The band gap of Ga2O3 (C2/m) as a function of strain along [010] under uniaxial stress

The aim of this series is to determine at which strain along [010] under uniaxial stress the band gap of Ga2O3 (C2/m) reaches 2.214 eV, within 0.007 eV. Calculations with TPSS in VASP 6.6.1 are used to answer this. It should be noted that results can be obtained only at 0, +1.2, +2.4 and +3.6 %.

The initial run was made at 0 % and produced 2.250 eV. The first run used the setting at one end of the range, and its value came out too high. That leaves only the settings on one side, so +2.4 % is tried next. It gives 2.168 eV.

A straight line through the last two runs reaches the target at about +1.1 %. The nearest available setting is +1.2 %, which gave 2.215 eV. The search is therefore complete, having required three runs in total.